Target: a volume per atom of 9.35 Å³ for Al2GaBN4 (I-42m), to within 0.01 Å³. Variable: biaxial strain in the (100) plane. Calculations: revTPSS, VASP. Calculations are available only at -0.8, 0, +0.8 and +1.6 %.

An initial calculation at 0 % gives 9.43 Å³.

The result is too high. The next setting, −0.8 %, was taken on the side indicated by the fact that stretching a crystal usually gives it more volume. It gave 9.35 Å³.

The deviation from the target 9.35 Å³ is within the tolerance, so the search stops here.